ZrPb2 (P2_1/m): the share of Zr replaced by Hf required for a prescribed lattice parameter c

The aim was to find the share of Zr replaced by Hf that brings the lattice parameter c of ZrPb2 (P2_1/m) to 8.247 Å, within a tolerance of 0.009 Å, on the basis of r2SCAN calculations carried out in the unnamed code. Runs can be carried out only at 0, 25, 50, 75 and 100 %, with no intermediate settings.

A first calculation at 50 % gives a value of 8.355 Å.

As the value exceeds the target and one run alone gives no indication of direction, we tried 100 % next and obtained 8.242 Å. This agrees with the target of 8.247 Å within the tolerance, and the search therefore ends here.